# Tuning the transverse strain of AlGa2InO6 (Cm) by strain along [001] under uniaxial stress

The aim is to find the strain along [001] under uniaxial stress that brings the transverse strain of AlGa2InO6 (Cm) to 0.6 %, to within 0.1 %. Calculations use MACE-MPA-0 in MACE. Runs can only be done at -2, -1, +1 and +2 %.

The first run, at +2 %, gives −0.7 %. So far the result is too low. Given that a crystal that is stretched in one direction usually shrinks across it, −1 % is the natural next step, and it gives 0.3 %. The linear estimate from the last two runs is about −1.9 %. At −2 %, the nearest setting available, the result is 0.6 %. This lies within the tolerance of the target, so the search ends after three runs.